We search 11 crystals of two elements for one with an effective hole mass of 0.47 mₑ to within 0.06 mₑ, computing each candidate in turn with SCAN in GPAW 26.7.0. Below, each candidate is given with its band gap from prior calculations.

\begin{tabular}{lr}
\hline
candidate & band gap (eV) \\
\hline
InF (rock salt) & 1.136 \\
KCl (rock salt) & 5.879 \\
CO2 (P4\_12\_12) & 7.492 \\
AlAs (zinc blende) & 1.752 \\
Si3Ge (P3m1) & 0.610 \\
SiC (zinc blende) & 1.710 \\
CaF2 (fluorite) & 7.965 \\
MgO (wurtzite) & 4.204 \\
ZnS (wurtzite) & 2.776 \\
B2Te5 (I4/m) & 0.932 \\
RbI (CsCl type) & 4.115 \\
\hline
\end{tabular}

Guided by earlier results for crystals of two elements, in which the effective hole mass is mostly larger where the band gap is larger, the search proceeds accordingly.

1. Starting with RbI, we obtain an effective hole mass of 0.91 mₑ.
2. This is too high, so a crystal with a smaller band gap follows: ZnS, with 2.776 eV. It gives 0.49 mₑ.

With the target of 0.47 mₑ met, this crystal is the one sought, found after two runs.